For GaBN2 (R3m), the aim is to find the pressure at which the lattice parameter c becomes 14.309 Å, within 0.010 Å. This was done with PET-OMat-S, using UPET. Keep in mind that we can run it at 0, 5, 10 and 20 GPa, and at no other setting.

The first run, at 0 GPa, gave 14.376 Å. The value so far is too high. Since pressure usually shortens the lattice parameters, the next setting belongs on the side that corrects this, so I tried 5 GPa, which gives 14.304 Å. With 14.304 Å at 5 GPa, the target is met. In all, this took two runs.